MgCN2 (R-3m): lattice parameter a against share of Mg replaced by Zn

This section determines, by LDA calculations in VASP, the share of Mg replaced by Zn that brings the lattice parameter a of MgCN2 (R-3m) to 3.206 Å within 0.001 Å. Only the settings 0, 25, 50 and 75 % can be computed.

Run 1: at 75 %, result 3.180 Å. With 50 %, the next run gives 3.184 Å. This setting was chosen because the first run, made at the outermost available setting, gave a value below the target, which leaves settings on one side only.

Right direction, insufficient step. Next run at 25 %: 3.195 Å. The last step fell short of the target. A run further along, at 0 %, yields 3.206 Å. The tolerance is met, and no further runs are needed. The search took four runs.